### Crystals that contain calcium: picking a crystal with the desired band gap

The target is a band gap of 0.860 eV, with a tolerance of 0.200 eV, among 10 crystals that contain calcium. Each candidate is calculated separately with PBEsol+D3(BJ) in Quantum ESPRESSO. The crystal structures were relaxed with PBEsol beforehand, and these calculations use those geometries.

The following list gives the mean atomic mass of each candidate, known in advance.

```
candidate  structure  mean atomic mass (u)
CaPb2P2        P-3m1                   103
CaSnB2O6         R-3                    28
CaBe2P2        P-3m1                    24
CaCO3           R-3c                    20
CaZn2P2        P-3m1                    47
CaCdC2O6         R-3                    27
CaMgC2O6         R-3                    18
Ca2Zn3O5         R3m                    36
CaCd2P2        P-3m1                    65
CaZnC2O6         R-3                    23
```

Earlier results for crystals that contain calcium show that those with a higher mean atomic mass mostly have a smaller band gap. That guides the choice of the next candidate.

1. First up is Ca2Zn3O5. Its band gap comes out at 1.274 eV.
2. The result is above the target, so I moved to a crystal with a higher mean atomic mass, namely CaZn2P2 at 47 u. It gives 0.729 eV.

This is close enough to 0.860 eV, and the search ends here after two runs.